# Finding the biaxial strain in the (001) plane that gives MgZnCd4Te6 (Cm) its target volume per atom

At which biaxial strain in the (001) plane does the volume per atom of MgZnCd4Te6 (Cm) come to 35.061 Å³, within 0.020 Å³? We answer this with PBE runs in the unnamed plane-wave code. We can run the calculations only at -0.5, 0, +0.5 and +1 %.

We start at 0 % and get 34.755 Å³.

So far the value is too low, and stretching a crystal usually gives it more volume. This points to +1 % as the next setting. It gives 35.073 Å³. This meets the target of 35.061 Å³, so no further runs are needed.